**Finding a crystal with a target mean nearest-neighbour distance among crystals with the wurtzite structure**

The task is to pick out, from 8 crystals with the wurtzite structure, one that has a mean nearest-neighbour distance of 2.542 Å within 0.020 Å. We calculate the mean nearest-neighbour distance for a single candidate at a time with r2SCAN+D3(BJ)-ATM, run in the unnamed code. For each candidate the mean atomic mass is known in advance, as the following table shows.

```
candidate  mean atomic mass (u)
AlN                          20
InAs                         95
ZnTe                         96
CdS                          72
InP                          73
InN                          64
AlP                          29
MgTe                         76
```

To choose among the candidates, we rely on earlier results for crystals with the wurtzite structure. In those, a higher mean atomic mass has mostly been accompanied by a larger mean nearest-neighbour distance. To get started, we calculate MgTe and obtain 2.785 Å. To bring the value down toward the target, we pick a crystal with a lower mean atomic mass, namely InN with 64 u. It yields 2.156 Å. Estimate by straight line: mean atomic mass ≈ 71 u. Next CdS (72 u): 2.534 Å. That is close enough to 2.542 Å, which makes this crystal the one we wanted. We needed three runs to find it.